The aim was to find the strain along [100] under uniaxial stress at which the volume per atom of Si3Ge3Sn2 (Cm) reached 24.73 Å³ within 0.01 Å³. This was determined from PET-MAD-S 1.6 calculations in UPET 0.3.1. The grid of settings comprised -0.5, 0, +0.5 and +1 % only.

A first calculation was made at 0 % and gave 24.59 Å³. Because stretching a crystal usually gives it more volume, and the result up to that point was too low, +0.5 % was chosen next. It gave 24.66 Å³. From the last two points, a linear estimate put the target at roughly +1.00 %. The closest setting, +1 %, was used next and gave 24.73 Å³. This agreed with the target of 24.73 Å³ within the tolerance, and no more runs were needed after three runs.

The table below lists the complete set of runs, ordered as they were carried out.

```
strain (%)  volume per atom (Å³)
0                          24.59
0.5                        24.66
1                          24.73
```